### Targeting a given formation energy within crystals that contain cadmium

Among 12 crystals that contain cadmium, a crystal with a formation energy of -0.5608 eV/atom, within 0.0600 eV/atom, was sought. The formation energy was calculated for one candidate at a time with PBEsol in VASP.

Values of the mean nearest-neighbour distance from earlier calculations are collected below for all candidates.

| candidate | structure | mean nearest-neighbour distance (Å) |
|---|---|---|
| ZnCd2Ge | F-43m | 2.932 |
| Cd5HgTeSe5 | P3m1 | 2.656 |
| BeCd2SeS2 | P3m1 | 2.333 |
| ZnGa4CdO8 | F-43m | 2.005 |
| MgCdTeSe | P4/mmm | 2.877 |
| K2ZnCdO3 | P2_1 | 2.184 |
| ZnCdC2O6 | R-3 | 1.475 |
| Cd4SeS3 | P3m1 | 2.540 |
| Mg2Zn2CdS5 | R3m | 2.377 |
| Mg5Cd2O7 | R-3m | 2.150 |
| Be4CdSe4S | Imm2 | 2.239 |
| Zn5CdW2N8 | P1 | 1.942 |

The choice of candidates relied on earlier results for crystals that contain cadmium, in which the formation energy is mostly higher where the mean nearest-neighbour distance is larger.

For Mg2Zn2CdS5, the first candidate, the calculated formation energy is -0.9919 eV/atom. This is below the target, so a crystal with a larger mean nearest-neighbour distance was chosen next: Cd5HgTeSe5, whose mean nearest-neighbour distance is 2.656 Å. It gives -0.4572 eV/atom. A straight line through the last two results puts the target at a mean nearest-neighbour distance of about 2.602 Å. Of the remaining candidates, Cd4SeS3 (2.540 Å) comes nearest and gives -0.5991 eV/atom. The result matches the target of -0.5608 eV/atom within the tolerance, so this is the crystal sought.